### LiPd (CsCl type): choosing the biaxial strain in the (001) plane to reach a target density

The question here is at which biaxial strain in the (001) plane the density of LiPd (CsCl type) reaches 7.30 g/cm³, within 0.01 g/cm³. We answer it with PBEsol calculations in VASP 6.6.1. Keep in mind that calculations can be run only at -1, 0, +1 and +2 %, so the answer has to be one of these settings.

We start at 0 % and obtain 7.42 g/cm³.

The result so far is too high, and stretching a crystal usually lowers its density. On that basis the search continues with +2 %, which returns 7.30 g/cm³.

Since this is within the tolerance, we stop here.